Find the pressure at which GeO2 (rutile) has an electronic permittivity of 3.834, within 0.008. The runs use r2SCAN+D3(BJ)-ATM in the unnamed code. We may compute the crystal at 0, 5, 10 and 15 GPa and at no other setting.

At 0 GPa, the first run gives 3.991. Too high already at the end setting: this leaves only the settings on one side. Trying 5 GPa next gives 3.929. The last two runs, joined by a straight line, meet the target at about 12.7 GPa. At 15 GPa, the nearest setting, the result is 3.829. The result meets the target 3.834 within the tolerance, so no further run is needed.